For Ge11Sn5 (P3m1), the pressure giving a mean nearest-neighbour distance of 2.5096 Å (within 0.0020 Å) is determined by a series of revPBE+D3(BJ) runs in CP2K 2026.2. No settings other than 0, 1, 2 and 3 GPa were considered in the runs.

At 0 GPa, the first run yields 2.5231 Å. So far the value is too high. 2 GPa is tried next, since pressure usually brings the atoms closer together. It gives 2.4958 Å.

From the last two runs, a straight line suggests about 1.0 GPa. The closest setting available is 1 GPa, which yields 2.5087 Å. This is within the tolerance, and the search is ended.